To identify a crystal with a maximum zone-centre phonon frequency without LO shift of 564.1 cm⁻¹ (tolerance 30.0 cm⁻¹) among 9 crystals of three elements, candidates were calculated sequentially with SevenNet-l3i5 in SevenNet 0.13.0.

Candidates and their known mean atomic masses:

```
candidate          mean atomic mass (u)
NaCu3O2 (R-3m)                       41
TiNbGe2 (R-3m)                       72
Ga3In2Sb5 (R3m)                     105
VAlO4 (P6_3mc)                       24
SrAu2As2 (P4/nmm)                   126
ZrSiO4 (I-4m2)                       31
AgGeF6 (P-1)                         37
K4BeP2 (R-3m)                        32
In2AuSn (P3m1)                      136
```

For crystals of three elements, earlier results indicate that a higher mean atomic mass mostly goes with a lower maximum zone-centre phonon frequency without LO shift. The next candidate is chosen on this basis.

The search starts with In2AuSn, which gives 115.6 cm⁻¹. The result falls short of the target. The next candidate has a lower mean atomic mass: TiNbGe2 (72 u), which gives 265.3 cm⁻¹. Below target. Next is K4BeP2, with a lower mean atomic mass (32 u). Result: 839.7 cm⁻¹. A straight line through the last two results puts the target at a mean atomic mass of about 51 u. Of the remaining candidates, NaCu3O2 comes nearest (41 u), and it gives 545.4 cm⁻¹. The result matches the target, which identifies this crystal as the one sought and ends the search.